The task is to find the share of Pb replaced by Sn at which LaPb3 (Cu3Au type) has a Debye temperature of 149.3 K, within 4.0 K. For this, calculations are made with PET-OMat-S in UPET. Runs are restricted to a fixed set of settings, namely 0, 33.3, 66.7 and 100 %.

A value of 140.2 K is found in the first run, which is made at 0 %. The search was started at an extreme setting, and the result came out too low. Only one direction is left open. With 33.3 %, the next run yields 150.3 K. This is within the tolerance, so the search is complete. If the runs are interpolated, exactly 149.3 K would be reached at about 30.0 %.